For TaSn3Se8 (single layer), the biaxial strain in its plane is sought at which the work function comes to 5.72 eV, within 0.01 eV. Each run is a calculation with r2SCAN in VASP 6.6.1. The set of settings at which calculations were possible is limited to 0, +1, +2 and +3 %.

Calculated at 0 %, the value is 5.64 eV.

A value that is too low at an extreme setting leaves only one direction open. Accordingly, +2 % was examined next, and it gave 5.78 eV.

A linear estimate from the last two runs places the target near +1.1 %. The closest setting that can be used is +1 %, and there the value is 5.72 eV.

This lies within the tolerance around the target of 5.72 eV, and the search ends after three runs.